The thickness of a film with (11-20) faces at which the minimum direct gap of CdTe (wurtzite) reaches 1.378 eV, within 0.030 eV, is determined from calculations with optB88-vdW in CP2K 2026.2. The set of settings for which runs are possible is limited to 6.9, 9.2, 11.5 and 13.8 Å.

The search is started at 9.2 Å, which yields 1.580 eV. A second run is required because the first value lies above the target and a single point does not indicate the direction. At 6.9 Å, 1.757 eV is obtained.

The last change moved the result away from the target. The setting is therefore changed in the opposite direction, to 11.5 Å, which gives 1.390 eV. Since the deviation from 1.378 eV is within the tolerance, this setting was accepted and the search was terminated after three runs.